### Ge2N2O (Cmc2_1): band gap against biaxial strain in the (010) plane

Problem: find the biaxial strain in the (010) plane for which the band gap of Ge2N2O (Cmc2_1) equals 2.622 eV within a tolerance of 0.020 eV. Calculations use AM05 in VASP 6.6.1. Structural relaxation was carried out separately, with PBE, prior to these calculations. Consider only -3, -2, -1 and 0 %, since runs at any other setting are not possible here.

A first calculation at 0 % gives 2.507 eV.

At the outermost setting the value is too low. The remaining candidates all lie on one side, and the next is −1 %. This run gives 2.625 eV.

The tolerance is satisfied, and the search is complete.